The pressure required for the maximum zone-centre phonon frequency without LO shift of NaCl (rock salt) to reach 240 cm⁻¹, within a tolerance of 3 cm⁻¹, is located by a series of PBEsol runs in VASP 6.6.1. Runs could be performed at 0, 2, 4 and 6 GPa only.

The search is started at 0 GPa, where 171 cm⁻¹ is obtained.

The value from the first run at an extreme setting was found to be too low, which left settings on one side only. 4 GPa was taken next and gave 220 cm⁻¹.

A linear estimate from the last two runs places the target near 5.6 GPa, so the closest available setting, 6 GPa, is used next and yields 238 cm⁻¹.

This result is within the tolerance, so the search was concluded.

Every run is reported in the table below in the order in which it was made.

\begin{tabular}{lr}
\hline
pressure (GPa) & max. phonon at Γ, no LO shift (cm⁻¹) \\
\hline
0 & 171 \\
4 & 220 \\
6 & 238 \\
\hline
\end{tabular}